Aim: among 9 crystals of space group P3m1 that contain sulfur, find one with a band gap of 0.79 eV, within 0.06 eV. Candidates are calculated one by one with PBEsol in GPAW. Relaxation of the structures was done first, with PBE.

The candidates, with their known mean atomic mass:

| candidate | mean atomic mass (u) |
|---|---|
| Cd2PbSeS2 | 95.9 |
| CdHg3S4 | 105.3 |
| Zn2PbSeS2 | 80.2 |
| Zn7CdS8 | 51.7 |
| Hg2PbSeS2 | 125.2 |
| Zn2CdHgS4 | 71.5 |
| Zn2Hg2TeS3 | 94.5 |
| MgZn2SeS2 | 49.7 |
| MgZn3S4 | 43.6 |

In earlier results for crystals of space group P3m1 that contain sulfur, the band gap was mostly smaller where the mean atomic mass was higher. This rule, limited to crystals of space group P3m1 that contain sulfur, informs the selection.

The first candidate is Zn7CdS8, with a band gap of 1.42 eV. Above the target, so the search moves to a higher mean atomic mass. Zn2PbSeS2, with 80.2 u, gives 0.35 eV. Joining the last two points with a straight line gives a mean atomic mass near 68.5 u. Zn2CdHgS4, with 71.5 u, is nearest among the rest and gives 0.59 eV. The search stops here without a result. The target was 0.79 eV. Going by the rule and the values gathered, the mean atomic mass should lie between 51.7 u and 71.5 u, yet no candidate still to be tried falls within those bounds. Zn2CdHgS4 came closest, at 0.59 eV.